# Finding a wanted band gap among crystals of space group Cm

Question: which of 11 crystals of space group Cm has a band gap of 0.71 eV, within 0.03 eV? The band gap is calculated with PBE in FLEUR MaX-R8.1, one candidate at a time. Structures come from an earlier relaxation with PBE+D3(BJ). The mean atomic mass of each candidate is already known:

| candidate | mean atomic mass (u) |
|---|---|
| AlInTe3 | 105 |
| AlInS3 | 48 |
| ZrHf2TeSeS4 | 87 |
| Mo2SeS3 | 61 |
| WMoS4 | 68 |
| Re2SeS3 | 91 |
| TiMoS4 | 45 |
| Pt2Se3S | 110 |
| WMo2S6 | 63 |
| Bi2Sb2Se3S3 | 99 |
| TaMoSe4 | 99 |

The choice is guided by earlier results for crystals of space group Cm: a higher mean atomic mass has mostly come with a smaller band gap. The search starts with TaMoSe4, which gives 0.00 eV. The result is too low. Next comes Mo2SeS3, whose mean atomic mass is lower (61 u). It gives 0.72 eV. This is the crystal that was wanted, and the search ends.